My aim was a crystal with a density of 9.256 g/cm³, within 0.200 g/cm³, chosen from 13 crystals that contain iridium. I calculated each candidate's density in turn with PET-OMat-S in UPET. I started from the known mean atomic mass of each candidate:

| candidate | mean atomic mass (u) |
|---|---|
| TiAlCoIr (Pmmm) | 81.50 |
| Ni2IrSi2Ge (Pm) | 73.07 |
| CaIr2 (cubic Laves) | 141.51 |
| CeIr2Si2 (I4/mmm) | 116.15 |
| Lu2NiIr (Heusler) | 150.21 |
| Sc4CoIr7 (C2/m) | 132.02 |
| NiIr2 (Immm) | 147.71 |
| Ti3IrSi4 (Pm) | 56.02 |
| NiIrSi (P-62m) | 93.00 |
| Co2NiIrGe4 (P4/mmm) | 82.41 |
| NiIrGe (Pmn2_1) | 107.85 |
| Al2RhIr (P4/mmm) | 87.27 |
| Mn4RhIr3Si4 (Pm) | 84.31 |

For crystals that contain iridium, earlier results show a clear tendency: a higher mean atomic mass mostly comes with a higher density. I let this guide the choice.

The search opens with Sc4CoIr7, whose density turns out to be 13.308 g/cm³. That is too high, so next comes a crystal with a lower mean atomic mass: Al2RhIr, with 87.27 u. It gives 10.651 g/cm³. Drawing a straight line through the last two results, I expect the target near a mean atomic mass of 63.77 u. The closest candidate left is Ti3IrSi4, at 56.02 u, which gives 6.401 g/cm³. Fitting a straight line to the last two results suggests a mean atomic mass of about 77.01 u. The nearest remaining candidate, Ni2IrSi2Ge with 73.07 u, gives 9.302 g/cm³. This crystal fits the target of 9.256 g/cm³, and I stopped there after four runs.